# Screening of point defects in crystals that contain oxygen for a target defect formation energy

A defect formation energy of 5.42 eV, to within 0.30 eV, is sought among 12 point defects in crystals that contain oxygen. One candidate at a time is calculated with PBE in the unnamed code. The outward shift of the neighbours of each candidate is known from earlier calculations and is listed in the following table.

| candidate | crystal structure | defect | mean outward shift of neighbours (Å) |
|---|---|---|---|
| In2CO | R3m | C vacancy, cell of 27 atoms | 0.0 |
| GaInCuO4 | R3m | In vacancy, cell of 27 atoms | 0.2 |
| ScAl2InO6 | R3 | Al vacancy (site 2 of 2), cell of 39 atoms | 0.2 |
| ZnRh2O4 | spinel | Rh-on-Zn antisite, cell of 56 atoms | 0.1 |
| In4AsPO10 | P1 | O vacancy (site 5 of 10), cell of 31 atoms | -0.2 |
| Li4SiO4 | P-1 | Li vacancy (site 1 of 4), cell of 53 atoms | 0.2 |
| Sr2TiSnO6 | I4/m | Sr vacancy, cell of 29 atoms | 0.1 |
| Ba2AlSbO6 | P4/mmm | O vacancy (next to 2 Sb), cell of 29 atoms | -0.1 |
| SrTiO3 | I4/mcm | O vacancy (4-fold site), cell of 39 atoms | 0.1 |
| Bi2Se2O | – | Se vacancy (4-fold site), sheet, cell of 19 atoms | 0.0 |
| SiO2 | Pna2_1 | O vacancy (site 1 of 2), cell of 23 atoms | -0.3 |
| B3BiO6 | C2 | O vacancy (site 2 of 3), cell of 29 atoms | -0.1 |

In earlier results for point defects in crystals that contain oxygen, the outward shift of the neighbours and the defect formation energy mostly rise together: a larger outward shift of the neighbours is accompanied by a higher defect formation energy. The choice of candidates follows this trend.

A first calculation is made for the O vacancy in B3BiO6, giving 4.64 eV. As the value lies below the target, the C vacancy in In2CO is selected, having a larger outward shift of the neighbours of 0.0 Å. It gives -1.69 eV. Contrary to the rule of thumb, the result for the C vacancy in In2CO moved away from the target. The outward shift of the neighbours is therefore not a sufficient guide, and the search is continued. As the value lies below the target, the In vacancy in GaInCuO4 is selected, having a larger outward shift of the neighbours of 0.2 Å. It gives 5.33 eV. This crystal is accordingly taken as the one that was looked for, and no further crystals are examined.